The biaxial strain in the (0001) plane is sought at which PtRh2Ru3 (P3m1) has a density of 14.804 g/cm³, with a tolerance of 0.030 g/cm³. Calculations with LDA in VASP 6.6.1 decide the question. Calculations are available only at the following settings: -3, -2, -1 and 0 %.

Run 1: at −1 %, result 14.634 g/cm³. The current result is too low, and stretching a crystal usually lowers its density. The search therefore moves to −2 %. Result: 14.825 g/cm³. The tolerance is met, and no further runs are needed. The search took two runs.